## Which of the films that contain germanium has the desired surface energy

Among 9 films that contain germanium, the task is to identify a crystal whose surface energy equals 1.056 J/m² within 0.050 J/m². Each candidate in turn is calculated with PBE+D3 in CP2K.

The following table collects the mean nearest-neighbour distance of every candidate, taken from earlier calculations.

| candidate | crystal structure | film | mean nearest-neighbour distance (Å) |
|---|---|---|---|
| Si2Ge3C(100) | Imm2 | 7.2 Å | 2.172 |
| BaGeF6(11-20) | R-3m | 7.5 Å | 1.958 |
| SiGeO4(010) | Pc | 10.2 Å | 1.655 |
| Si2GeSnC2(11-20) | P3m1 | 5.3 Å | 1.976 |
| GeSnO4(010) | Cmmm | 10.0 Å | 1.960 |
| Ge5Pb(001) | C2/m | 9.8 Å | 2.559 |
| Ge2SnPb(11-20) | P3m1 | 6.7 Å | 2.761 |
| GeO2(001) | I4_1/amd | 4.6 Å | 1.940 |
| Ge3N4(0001) | P6_3/m | 6.2 Å | 1.800 |

For films that contain germanium, it is known from earlier results that the mean nearest-neighbour distance and the surface energy mostly move in opposite directions: those with a larger mean nearest-neighbour distance tend to have a lower surface energy. This served as a guide in choosing.

The search begins with SiGeO4(010), for which the calculation gives 1.538 J/m². As this is above the target, the next candidate is GeSnO4(010), whose mean nearest-neighbour distance of 1.960 Å is larger. Its calculation yields 1.274 J/m². A straight line through the last two results puts the target at a mean nearest-neighbour distance of about 2.212 Å. Of the remaining candidates, Si2Ge3C(100) comes nearest, with 2.172 Å, and it gives 1.029 J/m². This value meets the target within the tolerance, so this crystal is the one being looked for.